Using VASP with BEEF-vdW, we change the strain along [010] under uniaxial stress for AlCu2Sn3 (Fmm2) until its mean nearest-neighbour distance lies within 0.0005 Å of 2.7945 Å. Only -3.6, -2.4, -1.2 and 0 % are available as settings for the runs.

At 0 %, the first result is 2.7978 Å.

The current result is too high. Because stretching a crystal usually moves its atoms apart, the step goes to -1.2 %. It gives 2.7955 Å.

The value moved toward the target without reaching it. Going further, to -2.4 %, gives 2.7943 Å.

The result is close enough to 2.7945 Å, and the search ends here.

Interpolation between runs puts the exact value of 2.7945 Å at about -2.20 %.